Matching a target maximum atomic spin moment among films that contain oxygen

We look for a maximum atomic spin moment of 3.667 μB, within 0.100 μB, among 11 films that contain oxygen. Each candidate is calculated in turn with PBEsol in SIESTA 5.4.2.

For each candidate, the mean nearest-neighbour distance is already available from earlier work. The table lists them.

```
candidate       crystal structure                     film  mean nearest-neighbour distance (Å)
FeNiCuO3(001)                   –  13 Å, Cu at the surface                                 2.02
MnO(110)                        –   9 Å, Mn at the surface                                 2.10
FeCoNiO3(001)                   –  13 Å, Co at the surface                                 2.06
Mn2CdO3(110)                    –   9 Å, Cd at the surface                                 2.09
CrAg2O2(10-10)              P-3m1                    5.0 Å                                 2.02
Cr2SO3(100)                     –    9 Å, S at the surface                                 1.89
SrNiO2(001)                  Cmcm                    5.6 Å                                 2.02
VGeO4(010)                   Cmmm                    6.4 Å                                 1.83
Sr2CrO4(001)               I4/mmm                    6.4 Å                                 2.11
Mn2FeO3(110)                    –   9 Å, Fe at the surface                                 2.06
Mn2CoO3(110)                    –   9 Å, Co at the surface                                 2.03
```

In previous results for films that contain oxygen, the maximum atomic spin moment is mostly larger when the mean nearest-neighbour distance is larger. That trend guides which candidate to try. Candidate 1 is VGeO4(010). The calculation gives 0.985 μB. Too low, so a larger mean nearest-neighbour distance is wanted next. FeNiCuO3(001), with 2.02 Å, gives 3.765 μB. Since this lies within the tolerance, the search ends with this crystal.